# Selecting one of the crystals that contain iron by its longitudinal speed of sound

Which of 14 crystals that contain iron has a longitudinal speed of sound of 4.70 km/s, within 0.10 km/s? We calculate the longitudinal speed of sound with PET-OMat-S in UPET 0.3.1, one candidate at a time. Earlier calculations give the mean nearest-neighbour distance of each candidate:

```
candidate,mean nearest-neighbour distance (Å)
Fe3SnC (Pm-3m),2.070
Fe2CoPd3 (Amm2),2.592
Fe5Co3NiPt (Amm2),2.500
FeCoNi (Pmm2),2.474
Fe2NiPt (I4/mmm),2.543
VFeRu2 (Heusler),2.594
MnFe2Ge (Heusler),2.460
Fe2PI (P-6m2),2.414
FeCoNi8PdPt (Pm),2.460
Li3Fe3PdO8 (R-3m),2.065
MnFe6 (C2/m),2.445
FeN (zinc blende),1.830
MnGa2Fe (P4/mmm),2.625
La3Al2FeO9 (Cmmm),2.058
```

Earlier results for crystals that contain iron give a useful rule. A larger mean nearest-neighbour distance mostly comes with a lower longitudinal speed of sound. So the mean nearest-neighbour distance guides the choice.

We calculate Fe2NiPt first. It gives 4.46 km/s. This is too low. So the next crystal should have a smaller mean nearest-neighbour distance. We take Fe5Co3NiPt, with mean nearest-neighbour distance 2.500 Å. It gives 4.71 km/s. That matches the target. The search stops here.